At which volume per atom does the pressure of GaN (rock salt) come to −7.5 GPa, within 0.5 GPa? Calculations with LDA in VASP 6.6.1 are used to answer this. Only the following settings can be computed: 7.91, 8.642, 8.659, 8.769, 8.956, 9.018, 9.137, 9.143, 9.151, 9.216, 9.374, 9.394, 9.475, 9.528, 9.54, 10.124, 10.319 and 10.514 Å³.

At 8.769 Å³, the first calculation gives 12.8 GPa. The last result is too high. Given that a smaller volume means a higher pressure, the search moves to 9.137 Å³. This setting yields 1.5 GPa. The last two runs define a straight line that meets the target at about 9.430 Å³. Running at the nearest available setting, 9.394 Å³, gives −5.4 GPa. Fitting a straight line to the last two results puts the target near 9.472 Å³. The run is made at 9.475 Å³, the nearest available setting, giving −7.3 GPa. The result lies close enough to the target of −7.5 GPa, so no further run is needed.